## Using the biaxial strain in the (100) plane to reach a given density for SiGe4 (C2/m)

For SiGe4 (C2/m), which biaxial strain in the (100) plane gives a density of 4.46 g/cm³, to within 0.01 g/cm³? Calculations with PBE, run in GPAW, will tell us. The runs are restricted to -1.6, -0.8, 0, +0.8 and +1.6 %, and no other settings can be used.

The first calculation is made at 0 % and gives 4.56 g/cm³. At this stage the value is too high. We know that stretching a crystal usually lowers its density, so we move to +1.6 % and obtain 4.45 g/cm³. The target of 4.46 g/cm³ is met within the tolerance, and the search ends here.